This search goes through 10 films that contain magnesium one at a time, calculating the band gap with PBEsol in VASP, until one reaches 3.66 eV within 0.10 eV. Previous calculations provide the mean nearest-neighbour distance for every candidate, listed below.

\begin{tabular}{lrrr}
\hline
candidate & crystal structure & film & mean nearest-neighbour distance (Å) \\
\hline
Mg2Si(111) & antifluorite & 14.6 Å & 2.710 \\
Mg2Zn3Te5(100) & Imm2 & 6.6 Å & 2.628 \\
MgSiO3(11-20) & R3c & 9.7 Å & 1.747 \\
LuYMgAl(110) & F-43m & 10.2 Å & 3.080 \\
MgSiAs2(11-20) & P3m1 & 10.1 Å & 2.364 \\
MgPb(100) & Pmma & 10.7 Å & 3.143 \\
MgZr3(111) & – & 10 Å, Mg at the surface & 2.999 \\
Mg4TeSeS2(11-20) & P3m1 & 8.4 Å & 2.455 \\
NaMgAs(100) & P4/nmm & 10.9 Å & 2.717 \\
Mg3Se2S(100) & I-4m2 & 8.3 Å & 2.461 \\
\hline
\end{tabular}

The choice is guided by earlier results for films that contain magnesium: in these, a larger mean nearest-neighbour distance usually comes with a smaller band gap. For Mg2Si(111), the first candidate, the band gap is 0.38 eV. The value is too low, so the next candidate, MgSiO3(11-20), has a smaller mean nearest-neighbour distance (1.747 Å). It yields 3.63 eV. This crystal matches the target of 3.66 eV, and the search stops.